**A target transverse speed of sound among crystals of space group R3m that contain sulfur**

The question here is which of 15 crystals of space group R3m that contain sulfur has a transverse speed of sound of 2.40 km/s, within 0.10 km/s. The transverse speed of sound is calculated for one candidate at a time with PBEsol in the unnamed plane-wave code. Earlier calculations give the mean nearest-neighbour distance of each candidate, as listed below.

```
candidate,mean nearest-neighbour distance (Å)
CuGeAsS,2.2830
Hg5TeSeS3,2.5892
NbVCS,2.2045
Sn4TeSeS6,2.6165
Be3CdSeS3,2.1676
LiCSN,1.4781
Hg5Te2Se2S,2.6669
ZnBe3SeS3,2.1461
Cd3HgTe3S,2.6553
MgGaInS4,2.4318
Mg4CdSe2S3,2.4753
Cd5Te2Se2S,2.6488
Zn3CdSeS3,2.3697
Zn5Te2Se2S,2.4540
Al4CdAs4S,2.4295
```

Earlier results for crystals of space group R3m that contain sulfur show that those with a larger mean nearest-neighbour distance mostly have a lower transverse speed of sound. This guides the choice among the candidates.

For Cd5Te2Se2S, the first candidate, the transverse speed of sound comes out as 1.61 km/s.

With the value too low, Zn3CdSeS3 follows, having a smaller mean nearest-neighbour distance of 2.3697 Å. It gives 2.41 km/s.

The tolerance is satisfied, which identifies this crystal as the one the search was looking for.